We want to know the share of Mo replaced by W for which the volume per atom of ZrMo2N3 (Cmc2_1) comes to 10.820 Å³ within 0.006 Å³. Calculations with PET-MAD-S 1.6, carried out in UPET 0.3.1, will tell us. For this task, the runs have been set up at 0, 25, 50, 75 and 100 % and at no other settings.

Our first run is at 100 %, and it comes out at 10.782 Å³. Run one took an extreme setting and fell short. Settings on one side are all that is left. Trying 75 % gives 10.800 Å³.

A linear estimate from the last two runs puts the target at roughly 47 %. The nearest setting available is 50 %, which gives 10.821 Å³. That is close enough to the target of 10.820 Å³, and the search stops after three runs.

Here are all the runs from this section, listed in the order they were carried out.

| share replaced (%) | volume per atom (Å³) |
|---|---|
| 100 | 10.782 |
| 75 | 10.800 |
| 50 | 10.821 |